# Searching crystals that contain rubidium for a chosen longitudinal speed of sound

We look for the crystal among 10 crystals that contain rubidium whose longitudinal speed of sound is 5.282 km/s, within 0.100 km/s, and calculate the longitudinal speed of sound of one candidate at a time with PBE in VASP 6.6.1.

Previous calculations fix the mean nearest-neighbour distance of every candidate. The table below gathers these results.

```
candidate	structure	mean nearest-neighbour distance (Å)
CsRbCd2F6	Fm-3m	2.45
Rb2SeBr6	Fm-3m	2.88
Rb2SiF6	Fm-3m	2.02
RbKZn2F6	Fm-3m	2.25
RbKSr2Cl6	Cmmm	2.98
Cs2Rb2PI	R-3m	3.56
RbAlGeO4	P6_3	1.95
RbMgF3	cubic perovskite	2.23
RbF	rock salt	2.87
Rb2KScH6	Fm-3m	2.31
```

Earlier results for crystals that contain rubidium show that those with a larger mean nearest-neighbour distance mostly have a lower longitudinal speed of sound, and this guides the choice of the next candidate.

The search starts with RbMgF3, whose longitudinal speed of sound comes out at 5.513 km/s. The value lies above the target, and Rb2KScH6, with a larger mean nearest-neighbour distance of 2.31 Å, comes next. The calculation yields 3.984 km/s. To raise the result, the next candidate is RbKZn2F6, whose mean nearest-neighbour distance of 2.25 Å is smaller. It gives 5.194 km/s. This meets the target of 5.282 km/s, so this crystal is the one sought.